Calculations with SevenNet-l3i5+D3(BJ) in SevenNet are used to find at which biaxial strain in the (001) plane the volume per atom of MgCd3Se2S2 (Cm) comes to 25.77 Å³, within 0.03 Å³. Runs could be performed at -3, -2, -1 and 0 % and at no other settings.

Starting at 0 %, the value obtained is 26.15 Å³. Here the value was too high, and stretching a crystal usually gives it more volume. The next setting chosen on that basis was -1 %, giving 25.97 Å³. A straight line through the last two runs reaches the target at about -2.1 %. The nearest available setting is -2 %, which gives 25.77 Å³. The result falls within the tolerance, which concluded the search.